The question addressed is which share of Ni replaced by Zn brings the density of states near the Fermi level of Ni (fcc) to 1.316 states/eV per atom, within 0.010 states/eV per atom. Answers are obtained from LDA calculations carried out in VASP. Calculations are available only at the following settings: 0, 3.7, 6.25 and 12.5 %.

A first calculation is made at 6.25 % and returns 1.507 states/eV per atom. The result lies above the target. To establish which way to proceed, the calculation is repeated at 12.5 %, with the result 1.312 states/eV per atom. This value satisfies the tolerance, and the search therefore ends.